Here the aim was a mean nearest-neighbour distance of 2.604 Å, within 0.020 Å, among 8 crystals of space group P3m1. Each candidate was calculated in turn at the PET-OMAD-S level in UPET 0.3.1. Known values of the mean atomic mass for all candidates are given in the following table.

<table>
<tr><th>candidate</th><th>mean atomic mass (u)</th></tr>
<tr><td>TiNbSi2C4</td><td>30.62</td></tr>
<tr><td>Ta2NbSi3C6</td><td>50.93</td></tr>
<tr><td>TaNb2WC2</td><td>95.77</td></tr>
<tr><td>Si3Ge4Sn8Pb</td><td>95.73</td></tr>
<tr><td>Zr2Ta2CN</td><td>95.06</td></tr>
<tr><td>Ga2InSbP2</td><td>73.00</td></tr>
<tr><td>ScAlP2</td><td>33.47</td></tr>
<tr><td>Ga2PN</td><td>46.11</td></tr>
</table>

Among crystals of space group P3m1, a higher mean atomic mass has mostly gone with a larger mean nearest-neighbour distance in earlier results. The search was guided by this relation. We began with Ga2InSbP2, whose mean nearest-neighbour distance comes out as 2.463 Å. With the value below the target, we turned to Si3Ge4Sn8Pb, whose mean atomic mass is higher at 95.73 u, giving 2.592 Å. Accordingly, this is the crystal being sought, found after two runs.